Of 12 crystals that contain cadmium, one is sought whose formation energy comes to -0.6579 eV/atom, within 0.1000 eV/atom. Each candidate is calculated in turn with LDA in SIESTA 5.4.2.

The volume per atom of each candidate is known from earlier calculations and is listed below.

| candidate | structure | volume per atom (Å³) |
|---|---|---|
| CdGeSe | P3m1 | 21.79 |
| MgCdSn2Se4 | P2/m | 23.88 |
| CdSnAs2 | R-3m | 22.06 |
| CdPbTe2 | P3m1 | 38.39 |
| Cd2TeSe | P3m1 | 30.55 |
| Mg3CdO4 | Amm2 | 13.27 |
| CaMg2CdS4 | Cm | 24.40 |
| Cd2NF | R-3m | 13.71 |
| MgZnCdTeSe2 | Cmc2_1 | 26.48 |
| Cd4Te2SeS | P3m1 | 29.58 |
| MgCdW2O8 | P2 | 11.46 |
| CrCdS2 | R3m | 21.41 |

The search is guided by a trend seen in earlier results for crystals that contain cadmium: where the volume per atom is larger, the formation energy is mostly higher as well.

For the first candidate, Cd4Te2SeS, the formation energy comes out as -0.4203 eV/atom. To lower the result, a crystal with a smaller volume per atom is taken: MgZnCdTeSe2 (26.48 Å³). Its result is -0.6676 eV/atom. This crystal meets the target of -0.6579 eV/atom within the tolerance and is the one that was looked for.